**Finding among crystals of space group P-3m1 a crystal with a given electron mean free path at 300 K**

Which of 8 crystals of space group P-3m1 has an electron mean free path at 300 K of 7.3 nm, within 0.3 nm? The electron mean free path at 300 K is calculated for one candidate at a time with PBEsol in the unnamed code. Before the search begins, the Drude plasma energy of each candidate is taken from earlier calculations and listed in the table that follows.

| candidate | Drude plasma energy (eV) |
|---|---|
| Ti3CN2 | 6.6 |
| Sc2HfN3 | 5.4 |
| Sc2ZrN3 | 5.0 |
| Ti3MoSi2 | 3.4 |
| Sc2TiN3 | 4.5 |
| Zr3CN2 | 7.2 |
| Ti3MoGe2 | 3.4 |
| Ti3Cu2Mo | 3.8 |

Earlier results for crystals of space group P-3m1 show that those with a higher Drude plasma energy mostly have a longer electron mean free path at 300 K. The next candidate is chosen with this in mind. For the first candidate, Sc2HfN3, the calculation gives 12.4 nm. To bring the value down, the next candidate should have a lower Drude plasma energy. The choice is Ti3MoSi2, at 3.4 eV, which gives 2.3 nm. The last two results, joined by a straight line, meet the target at a Drude plasma energy of about 4.4 eV. Of the remaining crystals, Sc2TiN3 (4.5 eV) is closest. It gives 8.0 nm. Since the value is too high, a candidate with a lower Drude plasma energy is chosen next. This is Ti3Cu2Mo, whose Drude plasma energy is 3.8 eV, and its result is 2.6 nm. The search over four runs did not find the crystal it was looking for. Based on the guiding rule and the values obtained, its Drude plasma energy should lie between 3.8 eV and 4.5 eV. No untried candidate falls in this window. The value closest to the aim was 8.0 nm, for Sc2TiN3.